This section searches 9 crystals of space group I-4m2 for a minimum direct gap of 0.4 eV within 0.1 eV. Each candidate is calculated in turn with r2SCAN+D3(BJ) in the unnamed code.

We start from the known mean atomic mass of the candidates, listed below.

| candidate | mean atomic mass (u) |
|---|---|
| YSc2InN4 | 43.7 |
| ZnCd2Se2S | 80.0 |
| Si4GeC5 | 24.5 |
| Zn3TeS2 | 64.6 |
| Cd3TeS2 | 88.2 |
| MgHg4S5 | 98.7 |
| Ga2InN3 | 49.4 |
| ZrTiO4 | 33.8 |
| Ga2InP3 | 57.9 |

Earlier results establish a rule that holds for crystals of space group I-4m2: as the mean atomic mass rises, the minimum direct gap mostly falls. This rule steers the search.

1. The search starts at ZnCd2Se2S, whose minimum direct gap is 1.4 eV.
2. To bring the result down, we take a crystal with a higher mean atomic mass, namely MgHg4S5 at 98.7 u. Its result is 0.4 eV.

With this value within the tolerance, the search has found its crystal after two runs.